The question is which of 11 films with (110) faces that contain copper has a work function of 4.30 eV, within 0.02 eV. The work function is calculated with r2SCAN in the unnamed code, one candidate after the other. For each candidate, the mean nearest-neighbour distance is known from earlier calculations. The table shows these values.

```
candidate        crystal structure                     film  mean nearest-neighbour distance (Å)
Hf4ZnCuPt2(110)                  –   9 Å, Zn at the surface                               2.7660
TaAlCu2(110)                P4/mmm                    4.0 Å                               2.5281
Al2CuIr(110)                  Cmme                    8.7 Å                               2.5040
AlCu8(110)                  I4/mmm                   10.8 Å                               2.5072
Al2Cu3Sn10(110)                  –   8 Å, Al at the surface                               2.6194
CuP2(110)                   P2_1/c                    7.1 Å                               2.2292
NiCu2(110)                fluorite                    7.5 Å                               2.3330
Cu(110)                          –  11 Å, Cu at the surface                               2.4775
AlNiCu2(110)                 F-43m                    4.0 Å                               2.4186
NiCu(110)                   P4/mmm                    8.7 Å                               2.4420
Hf4CuAu(110)                     –   9 Å, Cu at the surface                               2.7557
```

The search relies on a rule for films with (110) faces that contain copper. From earlier results, those with a larger mean nearest-neighbour distance mostly show a smaller work function.

We start with Hf4CuAu(110). It gives 3.78 eV. Below the target, so we move to a smaller mean nearest-neighbour distance. Al2CuIr(110) has 2.5040 Å and gives 4.79 eV. A straight line through the last two results puts the target at a mean nearest-neighbour distance of about 2.6261 Å. Among those left, Al2Cu3Sn10(110) comes nearest (2.6194 Å). It gives 4.30 eV. This crystal is the match. The search took three runs.